Calculations with PET-OMAD-S in UPET 0.3.1 were used to find the pressure that brings the volume per atom of Al4As2PN (R3m) to 17.307 Å³ within 0.080 Å³. The computed settings are restricted to 0, 3, 6 and 9 GPa.

The search starts at 3 GPa, with a result of 18.282 Å³. Because pressure lowers the volume per atom and the present value is too high, setting 6 GPa was taken next. It gave 17.758 Å³. From a straight line through the previous two runs, the target is expected at about 8.6 GPa. The next run was therefore made at 9 GPa and gives 17.296 Å³. The result agrees with the target of 17.307 Å³ within the tolerance, so no further runs were made.